### How the share of V replaced by W can be chosen to give VIr (Cmmm) a set lattice parameter a

Our aim is to find the share of V replaced by W at which VIr (Cmmm) has a lattice parameter a of 6.11 Å, within 0.04 Å. To this end we carry out a series of r2SCAN calculations in the unnamed code. The calculations, however, can be carried out only at 0, 25, 50, 75 and 100 %, so any answer has to come from among these settings.

The search opens with a run at 75 %, which gives 6.37 Å. That lies above the target. With only one run we do not yet know which way to move, so we add a run at 25 %, which yields 5.86 Å. Fitting a straight line to the last two points, we expect the target at about 50 %, so the next run is at 50 %, the nearest available setting. It yields 6.11 Å. Since this is within the tolerance of the target, the search ends at this point.